# Target density of GaAlAs2 (R3m) and the strain along [0001] under uniaxial stress that yields it

Using UPET with PET-OMAD-S, we locate the strain along [0001] under uniaxial stress at which GaAlAs2 (R3m) reaches a density of 4.39 g/cm³ to within 0.01 g/cm³. The available settings are limited to 0, +1.2, +2.4 and +3.6 %.

At +2.4 %, the first calculation yields 4.42 g/cm³.

We know that stretching a crystal usually lowers its density. As the present value is too high, the search continues with +3.6 % and obtains 4.39 g/cm³. This satisfies the tolerance, and the search concludes.